# Selecting from crystals that contain sulfur by density

Which of 10 crystals that contain sulfur has a density of 8.30 g/cm³, within 0.20 g/cm³? The density is calculated with PBEsol in VASP, one candidate at a time.

The table lists the known mean atomic mass of every candidate.

| candidate | structure | mean atomic mass (u) |
|---|---|---|
| Pb5TeSe2S2 | Amm2 | 138.6 |
| ErTaS2O2 | R-3m | 74.1 |
| Zn4SnSe2S3 | R3m | 63.4 |
| Ge3TeSeS | P3m1 | 76.1 |
| ZnCd4HgS6 | Pm | 75.7 |
| MoS2O9 | P-3m1 | 25.3 |
| Pb3Te2S | I4/mmm | 151.5 |
| GePb2S3 | P3m1 | 97.2 |
| Mg2HgSeS2 | Imm2 | 65.4 |
| LiSbS2 | P4/mmm | 48.2 |

Earlier results for crystals that contain sulfur show that those with a higher mean atomic mass mostly have a higher density. This guides the choice.

The first candidate is ZnCd4HgS6, with a density of 5.26 g/cm³. That is too low, so a crystal with a higher mean atomic mass comes next: Pb5TeSe2S2, with 138.6 u. It gives 8.07 g/cm³. Through the last two results, a straight line meets the target near a mean atomic mass of 143.7 u. Pb3Te2S, with 151.5 u, is closest of those left and gives 8.12 g/cm³. That meets the target of 8.30 g/cm³, and the search stops after three runs.